Search among crystals that contain gallium for a wanted band gap

Calculations with PW91 in GPAW 26.7.0 were run one candidate at a time to find which of 13 crystals that contain gallium had a band gap of 0.930 eV, within 0.100 eV. Structural relaxation had been carried out earlier with PBE, and the relaxed structures were used as given.

Before the search, the mean atomic mass of every candidate was already known. The values are listed here.

\begin{tabular}{lrr}
\hline
candidate & structure & mean atomic mass (u) \\
\hline
Ga2O3 & R-3c & 37 \\
GaAuO2 & P6\_3/mmc & 75 \\
AlGaBN3 & P3m1 & 25 \\
Ga5SbAsPN2 & Cm & 60 \\
GaIr2Pb & P-6m2 & 165 \\
AlGaTe3 & C2/m & 96 \\
GaN & zinc blende & 42 \\
ScAlGa2N4 & Cm & 33 \\
NaGaO2 & P6\_3/mmc & 31 \\
AlGa5In2N8 & P3m1 & 45 \\
Ga3InSbAs3 & Pmm2 & 84 \\
YGaPdO4 & I4mm & 47 \\
Sc3GaO6 & R3 & 30 \\
\hline
\end{tabular}

For crystals that contain gallium, earlier results had shown that the mean atomic mass and the band gap mostly moved in opposite directions, with a higher mean atomic mass giving a smaller band gap. We relied on this when choosing.

Ga2O3 was taken first, and its band gap came out at 2.377 eV. The result was above the target, and we moved to a higher mean atomic mass with Ga3InSbAs3 (84 u), which gave 0.000 eV. A straight line through the last two results put the target at a mean atomic mass of about 66 u. Of the candidates left, Ga5SbAsPN2 came nearest, at 60 u, and it gave 0.000 eV. That was too low, so a crystal with a lower mean atomic mass came next: GaN, whose mean atomic mass was 42 u. It gave 1.654 eV. Drawing a straight line through the last two results gave a mean atomic mass of about 50 u for the target. We chose YGaPdO4, whose mean atomic mass of 47 u was nearest among those left, and obtained 0.000 eV. The result was below the target, and we moved to a lower mean atomic mass with AlGa5In2N8 (45 u), which gave 0.557 eV. At this point the search was ended. The results gathered over six runs and the rule behind the search indicated a mean atomic mass between 42 u and 45 u for the wanted crystal, but no candidate that had not yet been tried lay there. The closest value recorded was 0.557 eV, found for AlGa5In2N8.